For a set of 14 crystals of space group P3m1, a candidate with a minimum direct gap of 4.44 eV, within 0.10 eV, was sought. The calculations were performed with VASP and G0W0@PBE, one candidate at a time. Prior to these calculations, all structures were relaxed at the PBEsol level.

Values of the mean atomic mass, available for all candidates beforehand, are collected below.

```
candidate	mean atomic mass (u)
MgZnHgS3	64
Cu2BrCl	61
TiSiC2	25
AlBP2	25
AlTlAsP	84
Ca2BiI	104
BaInAs	109
Al3GaB2N6	21
Sc2CS	33
ScGa2InN4	44
Zn4SeS3	55
ScAl3N4	23
MgZnCdSe3	73
GaIn2P3	65
```

For crystals of space group P3m1, earlier results indicate that the minimum direct gap is mostly smaller when the mean atomic mass is higher. This relation was applied in selecting the candidates. The first candidate was BaInAs, for which a minimum direct gap of 1.24 eV was obtained. As the value was too low, Sc2CS was taken next because of its lower mean atomic mass of 33 u. A value of 2.07 eV was obtained. The result lay below the target. Accordingly, a candidate with a lower mean atomic mass was selected, namely ScAl3N4 (23 u), which gave 4.50 eV. This crystal is therefore the one that was sought, and the search was ended.